Question: what pressure gives ZnCdSn2O4 (Pmm2) a volume per atom of 14.539 Å³, within 0.100 Å³? The runs below use r2SCAN+D3(BJ) as implemented in VASP. The settings I can compute are limited to 0, 3, 6 and 9 GPa.

I start at 0 GPa and obtain 16.746 Å³.

My current result is too high, and pressure lowers the volume per atom. I therefore chose 3 GPa and obtained 15.345 Å³.

A linear estimate from the two latest runs gives about 4.7 GPa. The closest setting I can use is 6 GPa. It gives 14.508 Å³.

This meets the target within the tolerance, which ends the search after three runs.